The mean nearest-neighbour distance of Al2CoNi (Cmmm) should come to 2.4631 Å, within 0.0008 Å. I searched for the biaxial strain in the (001) plane that does this, using PBEsol in VASP 6.6.1. We can only run it at -0.5, 0, +0.5 and +1 %.

The starting point was 0 %, which gave 2.4577 Å. So far the value is too low. Since stretching a crystal usually moves its atoms apart, the next setting should be +1 %. It gives 2.4651 Å.

A straight line through the last two runs reaches the target at about +0.73 %. The nearest available setting is +0.5 %. It gave 2.4612 Å. Between +0.5 % and +1 % there is no other setting. The target of 2.4631 Å is between their results, yet neither is within the tolerance. So I stop here. The closest is +0.5 %, at 2.4612 Å. Interpolating gives about +0.74 %.